**Finding a crystal with a chosen band gap among crystals that contain arsenic**

Target: band gap of 1.246 eV ± 0.060 eV among 12 crystals that contain arsenic. Candidates are calculated one by one with r2SCAN+D3(BJ) in GPAW 26.7.0. All geometries come from a prior relaxation with PBEsol. Already available for all candidates is the mean atomic mass:

| candidate | mean atomic mass (u) |
|---|---|
| Al2Ga2SbAs3 (Amm2) | 67 |
| GaTlAsP (I-4m2) | 95 |
| GaInBiAs (Pmm2) | 117 |
| GaTlAsP (Pmm2) | 95 |
| Al3AsP2 (C222_1) | 36 |
| Ga3As2P (Imm2) | 65 |
| Al8AsP7 (R3) | 32 |
| Al2In2AsP3 (Pm) | 56 |
| In2SbAs (P-4m2) | 107 |
| Ga3AlAs4 (Pm) | 67 |
| Al3GaSb2As2 (P-4m2) | 68 |
| Ga2AsP (R3m) | 61 |

Among crystals that contain arsenic, a higher mean atomic mass has mostly gone with a smaller band gap in earlier results. The search uses this to pick candidates.

Ga2AsP is calculated first and gives 1.519 eV.

To bring the value down, Al3GaSb2As2 is chosen for its higher mean atomic mass (68 u). Result: 1.261 eV.

The search ends with Al3GaSb2As2 at 1.261 eV. Target 1.246 eV, two runs in total.